ZnBeGe2N4 (I-4): the pressure for a given volume per atom

Wanted is the pressure at which the volume per atom of ZnBeGe2N4 (I-4) comes to 9.92 Å³, give or take 0.01 Å³. The answer comes from calculations with r2SCAN+D3(BJ)+SOC in the unnamed code. Results can be obtained at 0, 1.5, 3 and 4.5 GPa only.

At 1.5 GPa, the first calculation gives 10.06 Å³. So far the value is too high. It is known that pressure lowers the volume per atom. This points to 3 GPa as the next setting. The result is 9.98 Å³. A linear estimate from the last two runs puts the target at about 4.1 GPa. The closest setting on offer is 4.5 GPa. It gives 9.92 Å³. The result is close enough to the target. No further runs are needed.

All runs are listed below in the order they were made.

```
pressure (GPa),volume per atom (Å³)
1.5,10.06
3,9.98
4.5,9.92
```